The task is to find, among 12 crystals of four elements, a crystal whose shear modulus is 95.71 GPa within 3.00 GPa. The calculations use MACE-MPA-0 in MACE. They are done one candidate at a time. The volume per atom of every candidate is known from earlier calculations. Here they are.

| candidate | volume per atom (Å³) |
|---|---|
| Al2GaInSb4 (Pmm2) | 31.3 |
| Cd2SiGeO6 (P2_1/c) | 10.1 |
| Ba2TiPbO6 (Amm2) | 15.3 |
| AlGa4In3O12 (R3) | 11.0 |
| EuZnCdP2 (P3m1) | 21.7 |
| Al2In3BiAs4 (R3m) | 28.6 |
| Ba3Hf2TiO9 (P-3m1) | 14.3 |
| Cd6TeSeS4 (C222) | 28.5 |
| HfSi2SnO8 (I-4m2) | 11.0 |
| AlGa2InSe6 (Cm) | 24.6 |
| CoNiSi2P2 (R3m) | 13.1 |
| CaCdAsBr (P-6m2) | 31.2 |

Among crystals of four elements, a larger volume per atom mostly goes with a lower shear modulus. Earlier results show this. It guides which candidate to try next.

We calculate Al2GaInSb4 first. Its shear modulus is 23.01 GPa. Too low. The next choice is Ba3Hf2TiO9, whose volume per atom is smaller, at 14.3 Å³. Its result is 96.36 GPa. This is the crystal we wanted. No further candidates are needed.